**A crystal with a given minimum direct gap among crystals that contain oxygen**

Task: find which of 9 crystals that contain oxygen has a minimum direct gap of 2.8 eV within 0.1 eV, calculating the minimum direct gap with PBEsol in Quantum ESPRESSO for one candidate at a time.

Earlier calculations give the formation energy of each candidate:

\begin{tabular}{lrr}
\hline
candidate & structure & formation energy (eV/atom) \\
\hline
LaAlGa2O6 & R3 & -2.54 \\
LiSnNO & Pca2\_1 & -0.99 \\
Bi4INO4 & C2/m & -0.69 \\
Rb2MoO4 & spinel & -2.09 \\
TiSi2SnO8 & I-4m2 & -2.53 \\
SnSiO4 & I-4 & -2.10 \\
SnSiO4 & R-3m & -1.99 \\
Cs2ZnCdO3 & Pc & -1.20 \\
K2Li8TaNbO10 & P1 & -2.31 \\
\hline
\end{tabular}

Among crystals that contain oxygen, a higher formation energy has mostly gone with a smaller minimum direct gap in earlier results, and the choice follows this.

Start with Cs2ZnCdO3: 1.0 eV. Below the target, so a lower formation energy is needed: Rb2MoO4, at -2.09 eV/atom, gives 4.6 eV. To come down, the search turns to a higher formation energy: SnSiO4 (R-3m) (formation energy -1.99 eV/atom) yields 2.8 eV. So this crystal is the one sought.